It is to be found which of 11 crystals that contain silicon reaches a density of 6.6 g/cm³ to within 0.2 g/cm³. For this, PBEsol calculations in VASP are run on one candidate at a time. For all candidates, the mean atomic mass is known in advance. The values are given in the following table.

| candidate | structure | mean atomic mass (u) |
|---|---|---|
| Hf3Si3P8 | C2 | 62 |
| NbSi | Cmmm | 60 |
| CdSi2 | R-3m | 56 |
| MoSi3C4 | P3m1 | 29 |
| ZrIrSi | Pnma | 104 |
| LuAgSi | P-62m | 104 |
| Si3Ge5Pb3C | P3m1 | 90 |
| Zn2SiH2O5 | Imm2 | 24 |
| Mn3Co3Si2 | P-4m2 | 50 |
| MgCo6Si6 | P6/mmm | 42 |
| TaSiGe2 | R3m | 89 |

Among crystals that contain silicon, a higher mean atomic mass has mostly been found together with a higher density in earlier results. The choice of the next candidate is guided by this.

A first calculation was made for LuAgSi, giving 9.4 g/cm³. The last result lies above the target, which points to a crystal with a lower mean atomic mass. Hf3Si3P8, at 62 u, produces 5.3 g/cm³. To bring the result up, a candidate with a higher mean atomic mass is needed. The next calculation is for TaSiGe2, with a mean atomic mass of 89 u, and gives 6.6 g/cm³. The search was completed after three runs: TaSiGe2 gives 6.6 g/cm³, within the tolerance.